The task is to find, among 13 crystals of space group R3m, one whose band gap equals 0.275 eV within 0.050 eV. Each candidate is calculated in turn with ABINIT at the PBE level. Prior to these calculations, all structures were relaxed using PBEsol.

Each candidate is listed with its mean atomic mass, which is known beforehand.

```
candidate   mean atomic mass (u)
Y2ScGaN4                      44
GaAlAs2                       62
ZrSiC2                        36
AlGa2InAs4                    73
GePbSeS                       98
WMoN                          98
HfTaCN                        96
ScInCdO4                      48
AlInO3                        38
MgCdSeS                       62
Ti2Mo2C3                      46
ScZnGaO4                      35
SnPb4TeS4                    120
```

Earlier results for crystals of space group R3m show that a higher mean atomic mass mostly goes with a smaller band gap. This is used to guide the choice of candidates.

1. The first crystal calculated is HfTaCN, with a band gap of 0.000 eV.
2. As the value lies below the target, GaAlAs2 is selected, having a lower mean atomic mass of 62 u. It gives 0.831 eV.
3. Since the result is too high, a higher mean atomic mass is required. The candidate AlGa2InAs4 (73 u) gives 0.247 eV.

This is the crystal that was sought, and the search ends after three runs.